We want a crystal with a band gap of 0.262 eV, to within 0.060 eV, from a list of 10 crystals that contain germanium. The calculations, with AM05 in SIESTA, go one candidate at a time. Before these calculations, each structure was relaxed with another method, PBEsol. Each candidate comes with a known mean atomic mass, as listed here.

| candidate | structure | mean atomic mass (u) |
|---|---|---|
| PdPt3Ge4 | Pm | 123 |
| Cd2Ge2Bi3P | C2 | 128 |
| SiGeAs2O | Cc | 53 |
| GeSn | P3m1 | 96 |
| HfNiSiGe | Pmn2_1 | 84 |
| Si3Ge5 | Pm | 56 |
| TaGe2 | P6_222 | 109 |
| Ge2SnSe3 | P3m1 | 83 |
| TiGeN2O | Cc | 33 |
| Zn2GeSn2O8 | C2/m | 44 |

For crystals that contain germanium, earlier results suggest a useful rule: where the mean atomic mass is higher, the band gap is mostly smaller. This helps decide which candidate to try.

First in line is GeSn, with a result of 0.000 eV. Too low, so we move to a lower mean atomic mass. The choice is HfNiSiGe, whose mean atomic mass is 84 u, and its result is 0.000 eV. Since the value falls short, the search moves to Ge2SnSe3, whose mean atomic mass of 83 u is lower. It gives 0.228 eV. The target of 0.262 eV has now been reached closely enough, and this crystal ends the search after three runs.